### Finding the biaxial strain in the (0001) plane that gives La4Ti3O12 (R-3) the wanted band gap

For La4Ti3O12 (R-3), we want the biaxial strain in the (0001) plane at which its band gap equals 3.08 eV within 0.01 eV. Runs with PBEsol in Quantum ESPRESSO 7.5 settle this. The settings available for the runs were -2.25, -1.5, -0.75 and 0 %, and no others.

The search begins at −1.5 %, with a result of 3.10 eV.

The value is above the target. With only one run we cannot tell which direction helps, so we try −0.75 % as well, which gives 3.04 eV.

The settings −1.5 % and −0.75 % are neighbours, and the target of 3.08 eV lies between their results, yet neither result falls within the tolerance. The closer of the two is −1.5 %, with 3.10 eV. A straight line between the two results reaches 3.08 eV at about −1.25 %.